The Debye temperature of NaH (rock salt) should come to 434.73 K, give or take 10.00 K. We vary the share of Na replaced by K and compute the Debye temperature with PBEsol+D3 in SIESTA 5.4.2. The search is limited to 0, 25, 50, 75 and 100 %. Runs at other settings are not possible.

We start at 100 %. The result is 313.41 K. After a first run at the end of the range that came out too low, only one direction is left. 75 % gives 342.69 K.

The value moved toward the target but stopped short. At 25 %, further on, it is 431.64 K. That matches 434.73 K within the tolerance, and the search is done.